# The density of SnPbTeS (Pmmn) as a function of strain along [001] under uniaxial stress

The question is at which strain along [001] under uniaxial stress the density of SnPbTeS (Pmmn) reaches 6.785 g/cm³, within 0.005 g/cm³. Calculations with PBE in GPAW 26.7.0 answer it. Calculations are available only at -1.2, 0, +1.2 and +2.4 %, so the answer must be chosen from these settings.

The first run, at +1.2 %, gives 6.751 g/cm³.
It is known that stretching a crystal usually lowers its density. The present value is too low, so the search moves to −1.2 % and obtains 6.816 g/cm³.
From a linear estimate based on the last two runs, the target should lie near −0.1 %. The run at 0 %, the nearest available setting, gives 6.787 g/cm³.
This agrees with the target of 6.785 g/cm³ within the tolerance, so the search ends after three runs.